Minimum direct gap of ZnS (P6_3mc) as a function of biaxial strain in the (10-10) plane

The question addressed here is which biaxial strain in the (10-10) plane gives ZnS (P6_3mc) a minimum direct gap of 2.45 eV, with a tolerance of 0.01 eV. The answer is obtained from LDA calculations in SIESTA. Calculations are available only at the following settings: -0.8, 0, +0.8 and +1.6 %.

An initial calculation at +0.8 % yields 2.31 eV. Being below the target, this result calls for a second run to show the direction of change. At 0 %, the value is 2.42 eV.

Moving in the same direction as before, the next run is made at -0.8 %. It gives 2.45 eV. This result is within the tolerance, and the search ends after three runs.